What share of S replaced by Te puts the bulk modulus of LaS (rock salt) at 72.1 GPa? Within 1.0 GPa is good enough. We try settings one by one with PBEsol in VASP. Runs are possible at 0, 25, 50, 75 and 100 %. That's the full list.

We start at 75 %. That gives 66.9 GPa.

We're below the target. Which way to move? One run can't say. So we try 50 %, and get 72.0 GPa. That is within the tolerance. We stop here.